The task is to find, among 10 crystals of two elements, one with an elastic constant C12 of 36 GPa, give or take 5 GPa. Each candidate is calculated in turn with PET-OMat-S in UPET 0.3.1.

The volume per atom of every candidate is known from previous calculations. Here they are.

| candidate | structure | volume per atom (Å³) |
|---|---|---|
| GdZn | CsCl type | 23.529 |
| CaCd | CsCl type | 28.556 |
| Ni3Pt | Cu3Au type | 12.111 |
| Ni4N | P-43m | 10.700 |
| Co5Mo3 | R32 | 12.484 |
| Au2Bi | cubic Laves | 21.970 |
| InNi4 | P-6m2 | 13.121 |
| Al5Fe3 | P4/mmm | 12.526 |
| AgAu7 | Fm-3m | 17.919 |
| Pd7Sb | Fm-3m | 15.894 |

Among crystals of two elements, a larger volume per atom usually goes with a lower elastic constant C12. The search uses this as a guide.

Starting with CaCd, we get 24 GPa.

The result falls short. We turn to a crystal with a smaller volume per atom: GdZn, at 23.529 Å³. Its result is 38 GPa.

This crystal is the one the search was looking for.